ReWO6 (P4/mmm): finding the pressure that gives the wanted lattice parameter a

Here the goal is a lattice parameter a of 5.3067 Å for ReWO6 (P4/mmm), within 0.0030 Å, and the setting to vary is pressure. All runs use PBEsol in Quantum ESPRESSO. As for the grid, it covers 0, 3, 6 and 9 GPa and nothing in between, since no other settings could be run.

The first run, at 9 GPa, gives 5.2870 Å. Here the physics helps: pressure usually shortens the lattice parameters. With the current value too low, the search moves to 3 GPa, giving 5.3248 Å.

A straight line through the last two runs reaches the target at about 5.9 GPa. The nearest available setting is 6 GPa, which gives 5.3054 Å. That matches 5.3067 Å within tolerance, so the search is done.